**Finding the pressure at which Zn4SiGeSn2O12 (R3) reaches a wanted lattice parameter c**

For Zn4SiGeSn2O12 (R3), we ask which pressure gives a lattice parameter c of 26.6456 Å, with a tolerance of 0.0300 Å, and answer it with SevenNet-0 runs in SevenNet 0.13.0. Runs can be performed at 0, 2.5, 5 and 10 GPa, but not at any intermediate setting.

At 0 GPa, the first result is 27.2540 Å. So far the value is too high. We know that pressure usually shortens the lattice parameters, so the search continues with 2.5 GPa and obtains 27.0952 Å.

Drawing a straight line through the latest two points puts the target near 9.6 GPa. At 10 GPa, the closest setting, the result is 26.6494 Å. That result meets the target of 26.6456 Å within the tolerance, and we stop after three runs.